**Search among crystals of three elements for a target minimum direct gap**

The task is to pick out, from 12 crystals of three elements, a crystal whose minimum direct gap is 7.4 eV within 0.2 eV. Candidates are run one after another with PBE+D4 in VASP 6.6.1. These calculations use geometries relaxed earlier with PBE. Known mean atomic mass for all candidates:

<table>
<tr><th>candidate</th><th>structure</th><th>mean atomic mass (u)</th></tr>
<tr><td>AsH4F</td><td>P6_3mc</td><td>16.33</td></tr>
<tr><td>Na3AsS4</td><td>P-42_1c</td><td>34.02</td></tr>
<tr><td>Al2GaN3</td><td>P6_3mc</td><td>27.62</td></tr>
<tr><td>GaAlP2</td><td>P3m1</td><td>39.66</td></tr>
<tr><td>AlBAs2</td><td>R3m</td><td>46.91</td></tr>
<tr><td>CsMgCl3</td><td>P6_3/mmc</td><td>52.71</td></tr>
<tr><td>CsClO4</td><td>F-43m</td><td>38.73</td></tr>
<tr><td>AlBP2</td><td>R3m</td><td>24.93</td></tr>
<tr><td>ZnCd4Te5</td><td>Imm2</td><td>115.30</td></tr>
<tr><td>GaInO3</td><td>Cm</td><td>46.51</td></tr>
<tr><td>Na2LiF3</td><td>P-3m1</td><td>18.32</td></tr>
<tr><td>KH3F4</td><td>R-3c</td><td>14.76</td></tr>
</table>

Within crystals of three elements, earlier results suggest that a higher mean atomic mass mostly means a smaller minimum direct gap. Candidates picked with that in mind.

Began with CsClO4 and got 5.3 eV. Too low, so next a crystal with a lower mean atomic mass: AsH4F (mean atomic mass 16.33 u), which gives 4.9 eV. The result for AsH4F runs counter to the rule and away from the target, which shows the mean atomic mass is not all that matters. The search goes on. Result below target. Next candidate KH3F4, whose mean atomic mass of 14.76 u is lower. It gives 7.3 eV. This meets the target. Crystal KH3F4, result 7.3 eV, total three runs.